The task is to find the strain along [001] under uniaxial stress at which Mg7Ta (Fm-3m) has a mean nearest-neighbour distance of 3.1295 Å, within 0.0020 Å. The calculations use EAM in LAMMPS. Results can be obtained at 0, +1, +2 and +3 % only.

The search starts at +2 %. The result is 3.1168 Å. The result is too low, and one run cannot show the direction. So the next run is at 0 %, which gives 3.1392 Å. A straight line through the last two runs reaches the target near +0.9 %. The nearest available setting is +1 %, which gives 3.1282 Å. This matches the target of 3.1295 Å within the tolerance. The search stops here.